Screening crystals of four elements for a chosen Debye temperature

We search 13 crystals of four elements for one with a Debye temperature of 162 K, within 10 K. Each candidate is calculated separately with MACE-MPA-0 in MACE.

The table lists the mean nearest-neighbour distance of each candidate from earlier calculations.

| candidate | structure | mean nearest-neighbour distance (Å) |
|---|---|---|
| KYNb2O6 | P4/mmm | 2.179 |
| ZnCoRuGe | F-43m | 2.564 |
| FeNi4Cu2Pt | P4mm | 2.522 |
| ZrTaNb2N4 | Cm | 2.211 |
| Li2ScSbS4 | C2/m | 2.637 |
| LiPb2BiO6 | R3 | 2.199 |
| Na2LaLuO4 | I-4m2 | 2.307 |
| In4SbAsP2 | I-42m | 2.648 |
| CoNi2PdSi8 | Cm | 2.339 |
| Pb6Te4SeS | Cmmm | 3.134 |
| Hf2InCuO6 | R3 | 2.072 |
| Ti2NiPdSi2 | Pmc2_1 | 2.435 |
| Y2Fe3CoB4 | C222 | 2.182 |

Earlier results for crystals of four elements show that a larger mean nearest-neighbour distance mostly goes with a lower Debye temperature. This guides the choice.

First candidate: ZrTaNb2N4, with 568 K. Since the result is too high, the next candidate has a larger mean nearest-neighbour distance: Pb6Te4SeS, at 3.134 Å, giving 164 K. This crystal is the one we were looking for.